## Among crystals of space group P3m1, one crystal with the wanted minimum direct gap

Among 10 crystals of space group P3m1, the search is for a crystal with a minimum direct gap of 2.019 eV, allowing 0.080 eV. Each candidate's minimum direct gap is computed in turn with PBEsol in VASP 6.6.1. All structures entered the calculations already relaxed, the relaxation having been done with LDA. For each candidate, the mean atomic mass is available in advance, as shown here.

```
candidate  mean atomic mass (u)
AlGa2As3                  65.20
AlGaInAs3                 72.72
AlGa2N3                   34.74
Al2GaP3                   36.10
GaInN2                    53.14
Si3Ge                     39.22
AlGa2Sb3                  88.62
AlGa2P3                   43.23
Cd2TeSe                  107.85
TiSi7C8                   21.28
```

In crystals of space group P3m1, as earlier calculations show, a higher mean atomic mass mostly coincides with a smaller minimum direct gap. The search takes this tendency as its guide.

The search starts with AlGa2N3, which gives 2.514 eV.

The result exceeds the target, and the search turns to a higher mean atomic mass. The choice is GaInN2, at 53.14 u, which yields 0.424 eV.

The target should lie near a mean atomic mass of 39.10 u, by a straight line through the last two results. Si3Ge has 39.22 u, the nearest value left. The calculation gives 0.672 eV.

With the value below the target, Al2GaP3 is chosen for its lower mean atomic mass of 36.10 u. Its result is 2.131 eV.

The results gathered so far, read alongside the guiding rule, place the mean atomic mass of the sought crystal somewhere between 36.10 u and 39.22 u. No untested candidate sits within those bounds, and so the search ends here. The closest value came from Al2GaP3, with 2.131 eV.